Using VASP with PBE, we search for the biaxial strain in the (0001) plane at which LaYAl2O6 (R32) has a density of 5.906 g/cm³, to within 0.007 g/cm³. Runs can be done at -1.5, -1, -0.5 and 0 %, but not at any setting in between or beyond.

At -1.5 %, the first result is 5.947 g/cm³. The current result is too high. Given that stretching a crystal usually lowers its density, the setting -0.5 % is the sensible next step, and it yields 5.857 g/cm³. Drawing a straight line through the last two points puts the target near -1.04 %, so we run at -1 %, the closest setting available, and get 5.902 g/cm³. The run at -1 % gives 5.902 g/cm³, which meets the target, so we stop after three runs.